**Search among crystals that contain bismuth for a target minimum direct gap**

Among 10 crystals that contain bismuth, a minimum direct gap of 1.4 eV, within 0.1 eV, is sought. Each candidate is calculated in turn with rev-vdW-DF2 in VASP 6.6.1.

Earlier calculations provide the volume per atom listed below for each candidate.

```
candidate	structure	volume per atom (Å³)
BiSbTe2Se	R3m	31.78
SrBiS2F	P4/nmm	22.83
ScGe2BiTe5	P3m1	29.72
BiSCl	Pnma	25.69
BiSeCl	P6_3mc	29.75
BiSbS3	R3m	25.18
Bi4Te5Se	R-3m	33.75
AgBiNCl	R3m	19.53
Ca2TaBiO6	Pmm2	16.49
BiBrO	P4/nmm	21.19
```

Earlier results for crystals that contain bismuth show that a larger volume per atom mostly goes with a smaller minimum direct gap. This guides the choice of candidates.

The search starts with BiSbS3, which gives 0.4 eV. The value falls short of the target, so the next candidate has a smaller volume per atom. Ca2TaBiO6, at 16.49 Å³, gives 2.0 eV. The last two results, joined by a straight line, suggest a volume per atom of about 19.75 Å³. The nearest candidate still available is AgBiNCl at 19.53 Å³. It gives 1.3 eV. This is within the tolerance, and the search stops at this crystal after three runs.